Searching among crystals that contain barium for a chosen mean nearest-neighbour distance

Which of 12 crystals that contain barium has a mean nearest-neighbour distance of 2.148 Å, to within 0.040 Å? To find out, the mean nearest-neighbour distance is calculated for one candidate at a time with r2SCAN in GPAW.

Each candidate comes with a known mean atomic mass, listed here:

| candidate | structure | mean atomic mass (u) |
|---|---|---|
| BaGe6N8 | Imm2 | 45.68 |
| Ba2NbSbSe6 | P-3m1 | 96.32 |
| BaTaAsO2 | P4/mmm | 85.04 |
| BaCl2 | fluorite | 69.41 |
| Ba3GeO | Pm-3m | 100.12 |
| Ba2HgH6 | I4/mmm | 53.48 |
| BaSi | Cmcm | 82.71 |
| Ba2SO | Pmma | 80.68 |
| Ba3Si6N2O12 | P-3 | 34.80 |
| BaHgO2 | R-3m | 92.48 |
| BaPdTe | I4_1md | 123.78 |
| BaSrMgTeO6 | F-43m | 47.28 |

For crystals that contain barium, past results indicate that the mean atomic mass and the mean nearest-neighbour distance tend to rise together. A higher mean atomic mass therefore points to a larger mean nearest-neighbour distance, which informs the next choice.

The search opens with Ba2NbSbSe6, and the result is 2.810 Å.

To bring the value down, the next choice has a lower mean atomic mass: Ba2HgH6, at 53.48 u, giving 2.256 Å.

A straight line through the last two points suggests a mean atomic mass near 45.13 u. Of those left, BaGe6N8 (45.68 u) comes closest, and yields 1.898 Å.

Joining the last two results with a straight line gives a mean atomic mass of about 51.13 u for the target, and among the remaining crystals BaSrMgTeO6 (47.28 u) lies nearest. Its result is 2.120 Å.

With that result, the search has found its crystal, after four runs.